Question: which of 15 crystals of three elements has a Fermi velocity of 11.5 ×10⁵ m/s, within 0.2 ×10⁵ m/s? The Fermi velocity is calculated one candidate at a time with r2SCAN+D3(BJ) in GPAW 26.7.0. Geometry relaxation was done separately, with PBEsol. The table lists the mean atomic mass, known beforehand, for each candidate.

```
candidate              mean atomic mass (u)
AlCuSn (I4mm)                         69.75
AlGaAu (half-Heusler)                 97.89
LiMgSn (half-Heusler)                 49.98
CuAuSn2 (P-3m1)                      124.48
LiInSe (P4/mmm)                       66.91
Zn2HgSn (F-43m)                      112.52
InCuSn (I4mm)                         99.03
GaCuSn (I4mm)                         83.99
Li2AuSn (F-43m)                       82.39
Li2CuBi (Heusler)                     71.60
CuAgN (P-6m2)                         61.81
Li2GaAu (F-43m)                       70.14
Li2AuGe (F-43m)                       70.87
Li2AgSn (F-43m)                       60.12
CdSnAs2 (R-3m)                        95.24
```

In earlier results for crystals of three elements, mean atomic mass and Fermi velocity mostly rise together: a higher mean atomic mass goes with a higher Fermi velocity. The next candidate is chosen on that basis. Starting with Li2CuBi: 7.3 ×10⁵ m/s. Too low. Zn2HgSn, whose mean atomic mass is 112.52 u, is higher in mean atomic mass and gives 11.8 ×10⁵ m/s. Too high, so a crystal with a lower mean atomic mass is next: InCuSn (mean atomic mass 99.03 u). It gives 11.5 ×10⁵ m/s. This crystal meets the target within the tolerance. The search stops here.